Finding the biaxial strain in the (0001) plane that gives Cd4HgSe5 (P3m1) a chosen mean nearest-neighbour distance

Here the biaxial strain in the (0001) plane serves as the setting to be tuned. The goal is a mean nearest-neighbour distance of 2.6237 Å for Cd4HgSe5 (P3m1), within 0.0003 Å, as calculated with Stillinger-Weber in LAMMPS 22 Jul 2025. Each calculation must use one of the settings -1.2, 0, +1.2 and +2.4 %. Settings outside this list are not available.

The search begins at +1.2 %, which gives 2.6229 Å.

The last result was too low. The correction follows from the fact that stretching a crystal usually moves its atoms apart. The next run was made at +2.4 %. This gave 2.6236 Å.

With this result, the target of 2.6237 Å is met within the tolerance. The search is complete.